### Which of the crystals of four elements has the wanted maximum zone-centre phonon frequency without LO shift

Which of 13 crystals of four elements gives a maximum zone-centre phonon frequency without LO shift of 222 cm⁻¹? We accept results within 20 cm⁻¹. Calculations use MACE-MPA-0 in MACE, one candidate at a time.

For each candidate, the volume per atom is known from earlier calculations. The table lists these values.

```
candidate     structure  volume per atom (Å³)
BaTiAl2O6        P4/mmm                10.653
Ba2HfNbO6        P4/mmm                14.628
Li2Ta2CdO7       I4/mmm                12.186
Al3CuP2S2         P-4m2                19.863
Sr3CaPtO6          R-3c                14.736
Cs2Sn2Br3Cl3      P-4m2                38.167
KGdCo2O6         P4/mmm                11.102
AlInCu2Se4        P-3m1                24.836
La3Al3N2O6           Cm                15.376
Al2Ga3Sb3As2         Cm                27.088
ZrTi5C2N2            C2                12.156
Sr2ZrRuO6          I4/m                13.480
Ba2ScRuO6         Fm-3m                13.937
```

Among crystals of four elements, a larger volume per atom mostly goes with a lower maximum zone-centre phonon frequency without LO shift. This comes from earlier results. It helps us pick the next candidate.

The first candidate is AlInCu2Se4. Its maximum zone-centre phonon frequency without LO shift comes out as 328 cm⁻¹. This is too high. So we pick a crystal with a larger volume per atom: Al2Ga3Sb3As2, at 27.088 Å³. It gives 307 cm⁻¹. The last two results suggest, by a straight line, a volume per atom of about 36.203 Å³. Among those left, Cs2Sn2Br3Cl3 is nearest with 38.167 Å³. It yields 211 cm⁻¹. This crystal meets the target of 222 cm⁻¹ within the tolerance. We stop here, after three runs.